# Screening of crystals of space group P2_13 by minimum optical phonon frequency

Among 11 crystals of space group P2_13, the aim is to find one whose minimum optical phonon frequency equals 118.80 cm⁻¹ to within 3.00 cm⁻¹. Candidates are calculated one after another with PBEsol in Quantum ESPRESSO.

The table below lists the volume per atom of every candidate, taken from earlier calculations.

| candidate | volume per atom (Å³) |
|---|---|
| GaPd | 14.505 |
| TcSi | 13.210 |
| GaRh | 13.845 |
| AlPt | 14.386 |
| AlRu | 13.707 |
| ZrSO | 15.247 |
| FeSi | 10.673 |
| AlPd | 14.264 |
| CoGe | 11.901 |
| HfSO | 15.011 |
| RuSi | 12.880 |

Among crystals of space group P2_13, a larger volume per atom mostly goes with a smaller value of minimum optical phonon frequency, according to earlier results. The search makes use of this.

1. The search starts with TcSi, whose minimum optical phonon frequency comes out as 163.77 cm⁻¹.
2. Because the result is too high, HfSO is calculated next. Its volume per atom of 15.011 Å³ is larger, and it yields 105.17 cm⁻¹.
3. A linear estimate from the last two results puts the target near a volume per atom of 14.592 Å³. The nearest remaining candidate is GaPd (14.505 Å³), which yields 100.36 cm⁻¹.
4. With GaPd, the result moved away from the target. The volume per atom is therefore not all that counts, and further candidates are needed. To raise the value, the next candidate is GaRh, with a smaller volume per atom of 13.845 Å³. Its result is 112.07 cm⁻¹.
5. A straight line through the previous two results reaches the target at a volume per atom of about 13.466 Å³. Calculating AlRu, the closest remaining candidate at 13.707 Å³, gives 118.19 cm⁻¹.

With this result the search for a crystal matching 118.80 cm⁻¹ is complete.